Searching tin-doped crystals that contain antimony for a given substitution energy

Using VASP 6.6.1 with r2SCAN, the substitution energy is calculated for one of 14 tin-doped crystals that contain antimony after another, until one comes within 0.07 eV of 0.30 eV.

The table below lists the distance to the site's neighbours of each candidate, taken from earlier calculations.

```
candidate,crystal structure,defect,mean distance to neighbours (Å)
PdSbS,P2_13,"Sn-doped, cell of 24 atoms",2.629
TiSb2,I4/mcm,"Sn-doped, cell of 24 atoms",2.949
Al5InSb6,Pm,"Sn-doped, cell of 24 atoms",2.668
SrHfSb2Te2,P4mm,"Sn-doped, cell of 24 atoms",3.058
Ga3Sb2As,I-4m2,"Sn-doped, cell of 30 atoms",2.637
GaIn2Sb2As,P3m1,"Sn-doped, cell of 24 atoms",2.730
Ti2SbP,P6_3/mmc,"Sn-doped, cell of 32 atoms",2.840
ZrCoSb,half-Heusler,"Sn-doped, cell of 24 atoms",2.654
Al2SbAs,R3m,"Sn-doped, cell of 28 atoms",2.611
InAlSb2,P-4m2,"Sn-doped, cell of 32 atoms",2.719
CdSb2O6,P-31m,"Sn-doped, cell of 27 atoms",2.067
GaIn3SbP3,R3m,"Sn-doped, cell of 32 atoms",2.664
GeSb2Te4,R-3m,"Sn-doped, cell of 28 atoms",3.054
AlGa2SbAs2,P3m1,"Sn-doped, cell of 24 atoms",2.731
```

Earlier results for tin-doped crystals that contain antimony show that those with a larger distance to the site's neighbours mostly have a lower substitution energy, which helps guide the choice.

The first crystal calculated is Sn-doped InAlSb2. Its substitution energy is 1.05 eV.

To bring the value down, a crystal with a larger distance to the site's neighbours is needed. Sn-doped TiSb2, with a distance to the site's neighbours of 2.949 Å, gives 0.28 eV.

The result falls within the tolerance, so this crystal is the answer and no more candidates need checking.